Calculations with PBEsol, run in VASP, are used to find the pressure at which BAs (zinc blende) has a Poisson's ratio of 0.151 to within 0.002. The available settings are limited to 0, 3, 6, 9 and 12 GPa.

First run: 0.200 at 12 GPa. The search began at one end of the range, where the value came out too high. Moving to the only side left, 9 GPa gives 0.190. A linear estimate from the last two runs puts the target near −2.7 GPa. The closest setting available, 0 GPa, gives 0.152. That meets the target of 0.151 within the tolerance, and the search stops after three runs.